For ScTaSiGeO8 (I-4m2), the biaxial strain in the (001) plane giving an effective hole mass of 2.565 mₑ, within 0.030 mₑ, was sought. The runs used r2SCAN in VASP. Runs were available for 0, +0.8, +1.6 and +2.4 %, and only for these.

Starting at 0 %, the calculation returned 3.232 mₑ. The first run used a setting at one end of the range and gave a value that was too high. The search therefore moved to the only side left and tried +0.8 %, which gave 2.886 mₑ. The straight line through the last two points crossed the target at about +1.54 %. At +1.6 %, the nearest setting, the result was 2.686 mₑ. A straight line through the last two runs reached the target at about +2.08 %. The nearest available setting was +2.4 %, which gave 2.570 mₑ. This was within the tolerance, and the search ended after four runs.

The runs described above are listed below in the order in which they were carried out.

```
strain (%)	hole mass (mₑ)
0	3.232
0.8	2.886
1.6	2.686
2.4	2.570
```